**Minimum optical phonon frequency of Al2CoNi (P4/mmm) as a function of pressure**

Calculations with MACE-MPA-0 in MACE are carried out at several settings of pressure in order to determine where the minimum optical phonon frequency of Al2CoNi (P4/mmm) reaches 199 cm⁻¹, within 2 cm⁻¹. The set of admissible settings is restricted to 0, 4, 8, 12 and 16 GPa.

An initial calculation at 0 GPa yields 161 cm⁻¹. At the extreme setting used first, the computed value is too low. The remaining settings lie on a single side, and 8 GPa is taken next. It gives 180 cm⁻¹. A straight line through the last two runs reaches the target at about 16.0 GPa. The nearest available setting is 16 GPa, which gives 198 cm⁻¹. This value agrees with the target of 199 cm⁻¹ within the tolerance, so no further run is required.